Runs with rev-vdW-DF2 in CP2K are used to pin down the strain along [100] under uniaxial stress at which the transverse strain of Bi2TeS2 (R-3m) equals −0.55 %, to within 0.05 %. Worth bearing in mind that runs are limited to -1.5, -0.75, +0.75 and +1.5 %.

A first calculation at +0.75 % comes out at −0.25 %.

+1.5 % was chosen next because a crystal that is stretched in one direction usually shrinks across it and the last value was too high. It comes out at −0.52 %. Inside the tolerance, so no further runs are needed. Two runs in all.